### Elastic constant C44 screening of crystals of two elements against a target value

The aim is to find which of 8 crystals of two elements has an elastic constant C44 of 13.7 GPa, to within 0.9 GPa. The elastic constant C44 is calculated for one candidate at a time with PET-MAD-S 1.6 in UPET 0.3.1.

Earlier calculations give the following values of volume per atom for the candidates.

| candidate | structure | volume per atom (Å³) |
|---|---|---|
| CdS2 | Pa-3 | 21.3 |
| Li3Mg | Fm-3m | 20.9 |
| AlP | NiAs type | 16.0 |
| Li3Ge | Fm-3m | 14.8 |
| CdAu | CsCl type | 18.8 |
| Ag3Au2 | R-3m | 17.5 |
| FeSi | P2_13 | 10.7 |
| Li3Ag | Fm-3m | 16.5 |

For crystals of two elements, previous results indicate that the elastic constant C44 is mostly lower where the volume per atom is larger, and the search makes use of this.

First to be calculated is Li3Ge, with an elastic constant C44 of 43.7 GPa. Since the result is above the target, Ag3Au2 is chosen next for its larger volume per atom of 17.5 Å³. Its result is 24.1 GPa. Linear estimate from the last two results: volume per atom about 18.9 Å³. Closest remaining candidate: CdAu, at 18.8 Å³. Result: 35.2 GPa. The result for CdAu moved away from the target, against the rule of thumb, so the volume per atom is evidently not the only factor. The search continues. With the value above the target, a candidate with a larger volume per atom is needed, and Li3Mg (20.9 Å³) gives 13.4 GPa. This crystal is therefore the one being looked for.